Solving for thickness of a film with (010) faces: the band gap of Zn2CdO3 (Imm2)

At which thickness of a film with (010) faces does the band gap of Zn2CdO3 (Imm2) reach 1.30 eV, within 0.04 eV? PBE calculations in CP2K 2026.2 answer this. Runs are possible at 5.1, 10.2, 15.3 and 20.4 Å, and at no other setting.

The search begins at 15.3 Å, which gives 0.62 eV. The result lies below the target. To find the direction, we run at 20.4 Å, which yields 0.51 eV.

We reverse direction and run at 5.1 Å, which gives 1.30 eV. That is close enough to the target 1.30 eV, and the search ends. It takes three runs in total.